I need the biaxial strain in the (001) plane at which MgPbBi2 (P4/mmm) has an in-plane stress of 1.0 GPa, with a tolerance of 0.1 GPa. To find it I ran LDA calculations in CP2K 2026.2 at several settings. The settings open to me are -2.4, -1.2, +1.2 and +2.4 %. Nothing in between can be run.

The first run, at -1.2 %, gives -0.7 GPa.

The value so far is too low. Since more stretching needs more tensile stress, I moved to +2.4 %, which gave 0.9 GPa.

That is within tolerance, so I stopped there.